The aim is to find the strain along a shortest lattice vector under uniaxial stress at which the electron affinity of SnS2 (single layer) reaches 5.518 eV, to within 0.010 eV. Calculations with PBEsol in the unnamed plane-wave code are used for this. Only the following settings can be calculated: 0, +1, +2 and +4 %.

The first run, at 0 %, gives 5.226 eV. The first run used a setting at one end of the available range, and its value was too low. Only settings on one side therefore remain, and the next is +2 %, which gives 5.382 eV. By a linear estimate the target lies at about +3.7 %. The nearest setting is +4 %, and it returns 5.518 eV. That meets the target of 5.518 eV within the tolerance, and the search stops after three runs.